Which biaxial strain in the (001) plane gives InP (zinc blende) a band gap of 1.34 eV, within 0.02 eV? To find out, we calculate the band gap with GLLB-SC in GPAW 26.7.0 at several settings. The crystal structures used here had been relaxed beforehand with PBEsol. We can carry out runs at -1, 0, +1 and +2 % and at no other settings.

At 0 %, the starting point, the result is 1.50 eV. We are above the target, and one run cannot show the way. A second run, at +2 %, gives 1.20 eV. Drawing a straight line through the last two results, we expect the target at roughly +1.1 %. We run at +1 %, the closest available setting, and obtain 1.35 eV. This is within the tolerance, and the search ends here after three runs.